The aim is to find the biaxial strain in the (001) plane at which Ti4NbN5 (I4/m) has a volume per atom of 9.354 Å³, to within 0.050 Å³. The runs use r2SCAN in VASP. The settings available for the runs are -3, -1.5, 0, +1.5 and +3 %, and no others.

The search opens with a run at -1.5 %, which gives 9.558 Å³. Our value is too high, and stretching a crystal usually gives it more volume. The search therefore moves to -3 %, where we get 9.326 Å³. This is within the tolerance, so the search ends here. If exactly 9.354 Å³ were needed, interpolation between the runs points to about -2.82 %.